The mean nearest-neighbour distance of HfPtTeSe3 (single layer) depends on the biaxial strain in its plane. We look for the biaxial strain in its plane at which it equals 2.5686 Å, within 0.0004 Å. All runs use PBEsol in VASP 6.6.1. Runs are possible only at the settings -0.8, 0, +0.8 and +1.6 %.

Step 1: run at 0 %. The value is 2.5710 Å. The value so far is too high. We know that stretching a crystal usually moves its atoms apart. This tells us which side to search. The next setting is -0.8 %, and it gives 2.5683 Å. The result agrees with the target 2.5686 Å within the tolerance. We stop after two runs. If we interpolate between the runs, the exact value 2.5686 Å lies at roughly -0.711 %.